At which biaxial strain in the (001) plane does the mean nearest-neighbour distance of Cu2ZnSnSe4 (I-4) come to 2.4612 Å, within a tolerance of 0.0005 Å? To answer this, a series of SevenNet-0 calculations was run in SevenNet. Calculations are available only at -2.25, -1.5, -0.75 and 0 %, so the answer can be given only in terms of these settings.

At 0 %, the initial run produces 2.4649 Å.
It is established that stretching a crystal usually moves its atoms apart. As the value found up to this point is too high, the search continued at -1.5 %, where the calculation gave 2.4577 Å.
The last two runs, joined by a straight line, suggest that the target lies at about -0.77 %. The next run therefore uses -0.75 %, the nearest setting available, and gives 2.4612 Å.
This falls within the tolerance around the target of 2.4612 Å, so the search closes after three runs.